To find a crystal with a density of 5.7 g/cm³ (tolerance 0.1 g/cm³) among 9 crystals of space group R-3m that contain bromine, we calculated candidates individually with PBE in VASP.

The table below lists the known mean atomic mass of each candidate.

| candidate | mean atomic mass (u) |
|---|---|
| Mg2AsBr | 50.86 |
| Ag2BrCl | 82.77 |
| Zn2BiBr | 104.91 |
| Mg8As4BrCl3 | 42.52 |
| Mg2BiBr | 84.37 |
| Zn2PBr | 60.41 |
| Mg2PBr | 39.87 |
| Mg2SbBr | 62.57 |
| Mn2PBr | 55.19 |

Earlier results for crystals of space group R-3m that contain bromine show that those with a higher mean atomic mass mostly have a higher density, and this trend guided the choice of candidates.

1. For Mg2AsBr, the first candidate, the calculated density is 3.6 g/cm³.
2. With the value below the target, we turned to Mg2BiBr, whose mean atomic mass is higher at 84.37 u, giving 4.9 g/cm³.
3. Being too low, the value calls for a higher mean atomic mass. For Zn2BiBr, with 104.91 u, the result is 6.8 g/cm³.

With the results in hand and the search rule applied, the wanted crystal is expected to have a mean atomic mass between 84.37 u and 104.91 u. Among the candidates not yet tried, none lies in that range, and the search therefore ends here. The closest value was found for Mg2BiBr, namely 4.9 g/cm³.